Goal: find, among 11 films that contain nitrogen, a crystal whose ionisation energy is 6.2 eV give or take 0.1 eV. Method: PBEsol, code: SIESTA, one crystal per run. For each candidate, the mean nearest-neighbour distance is known from earlier calculations and is given in the following table.

```
candidate,crystal structure,film,mean nearest-neighbour distance (Å)
ScN(110),rock salt,9.6 Å,2.1112
ScInN2(001),I4_1/amd,6.8 Å,2.2054
Ca2NCl(11-20),P-3m1,5.4 Å,2.3632
TaSeN(010),P2_1/c,11.5 Å,2.1878
LiZnN(110),–,"10 Å, Li at the surface",2.0650
InN(11-20),wurtzite,3.6 Å,2.0779
Sc2In3N5(110),–,"8 Å, Sc at the surface",2.1942
BN(11-20),wurtzite,6.4 Å,1.4991
Li3N(10-10),P6/mmm,12.5 Å,2.0303
Ga2PN(11-20),P3m1,3.5 Å,1.9614
ScAlN2(110),P4/mmm,4.3 Å,2.0534
```

Among films that contain nitrogen, a larger mean nearest-neighbour distance mostly goes with a lower ionisation energy, according to earlier results. This tells us where to look first. First up is Sc2In3N5(110), with a result of 3.4 eV. Below target, so we go to Ga2PN(11-20), whose mean nearest-neighbour distance is smaller at 1.9614 Å. Result: 5.5 eV. Too low. The next candidate is BN(11-20), with a smaller mean nearest-neighbour distance of 1.4991 Å, and it gives 6.5 eV. Closing this search with no result. The mean nearest-neighbour distance we need lies between 1.4991 Å and 1.9614 Å, judging from the results and from the rule we used to choose candidates. There is no candidate left untried in that range. Our best result was 6.5 eV, obtained for BN(11-20).